One at a time, 14 crystals that contain oxygen are examined with PBEsol in VASP to find a crystal whose mean nearest-neighbour distance comes to 2.0512 Å, within 0.0100 Å. For each candidate, the mean atomic mass is available in advance, as shown here.

```
candidate   structure  mean atomic mass (u)
La2YCu3O6        C2/m                  54.4
LuPb2SbO6      P4/mmm                  80.7
ZnCd2Sn3O6         Cm                  61.9
MgHgAs2O7          C2                  44.2
ZrSnO4         Pmn2_1                  45.7
BaTiAl2O6      P2_1/m                  33.5
Ti2NbVO8           Cm                  30.6
HfSiO4         I4_1md                  45.1
Sr2LaTaO6      P4/mmm                  59.1
NiAs2O4      P4_2/mbc                  38.9
CuAuRe2O8         I-4                  63.4
ZnWPb2O6        Fm-3m                  76.0
LuNbPb2O6      P4/mmm                  77.8
ZrHfCd2O6          R3                  59.1
```

Previous results for crystals that contain oxygen reveal that the mean atomic mass and the mean nearest-neighbour distance tend to rise together, those with a higher mean atomic mass mostly having a larger mean nearest-neighbour distance. This helps to narrow the search.

For LuNbPb2O6, the first crystal examined, the result is 2.1688 Å.

With the value above the target, CuAuRe2O8 is chosen for its lower mean atomic mass of 63.4 u. Its result is 1.8397 Å.

Linear estimation gives a mean atomic mass of about 72.7 u for the target. Among the candidates left, ZnWPb2O6 lies nearest at 76.0 u, and its result is 2.1169 Å.

No crystal emerged from this search. According to the results and the rule that steered it, the crystal in question ought to have a mean atomic mass of between 63.4 u and 76.0 u, but none of the candidates still untried lies there. The nearest value, 2.1169 Å, belonged to ZnWPb2O6.